**Dependence of the volume per atom of Ni2CuAg3Sn2 (Pm) on strain along [001] under uniaxial stress**

Calculations with r2SCAN in VASP were used to find the strain along [001] under uniaxial stress at which Ni2CuAg3Sn2 (Pm) has a volume per atom of 15.94 Å³, within 0.01 Å³. The accessible settings are restricted to -1, 0, +1 and +2 %.

A first calculation at +2 % yielded 16.01 Å³.

So far the result is too high. It is known that stretching a crystal usually gives it more volume. The search therefore moves to 0 %. There the value is 15.94 Å³. This meets the tolerance. In total, the search required two runs.